# Looking for the right bulk modulus among crystals of two elements

Calculations with AFQMC in the unnamed code are made one candidate at a time, to find which of 11 crystals of two elements has a bulk modulus of 64.05 GPa, within 4.00 GPa. Previous calculations supply the mean nearest-neighbour distance for all of the candidates, collected here.

```
candidate,mean nearest-neighbour distance (Å)
MgS (zinc blende),2.446
CdS (rock salt),2.709
MgSe (zinc blende),2.567
BAs (zinc blende),2.069
SnC (zinc blende),2.177
BeO (zinc blende),1.652
MgO (zinc blende),1.980
MgTe (zinc blende),2.788
CdSe (zinc blende),2.633
K2O (antifluorite),2.762
Mg2C (antifluorite),2.353
```

Guided by earlier results for crystals of two elements, the search relies on the finding that those with a larger mean nearest-neighbour distance mostly show a lower bulk modulus.

A calculation for MgTe opens the search and yields 39.53 GPa. To bring the value up, a crystal with a smaller mean nearest-neighbour distance is chosen: CdSe, at 2.633 Å. It gives 57.91 GPa. Joining the last two results with a straight line points to a mean nearest-neighbour distance of roughly 2.581 Å. That makes MgSe, with 2.567 Å, the next choice. It returns 52.58 GPa. Against expectation, MgSe lands further from the target. Clearly mean nearest-neighbour distance alone does not decide the outcome, and the search continues. Since the value is below the target, MgS follows, its mean nearest-neighbour distance of 2.446 Å being smaller. It returns 61.32 GPa. This is the crystal the search was looking for, found after four runs.